The biaxial strain in the (001) plane is sought at which AlGaCu (Fmmm) has a density of 5.86 g/cm³, with a tolerance of 0.02 g/cm³. Calculations with PBEsol in VASP decide the question. Calculations are available only at the following settings: -1.5, 0, +1.5 and +3 %.

Run 1: at 0 %, result 6.05 g/cm³.
Present result: too high. Relevant relation: stretching a crystal usually lowers its density. Next setting: +3 %. Result at +3 %: 5.85 g/cm³.
The tolerance is met, and no further runs are needed. The search took two runs.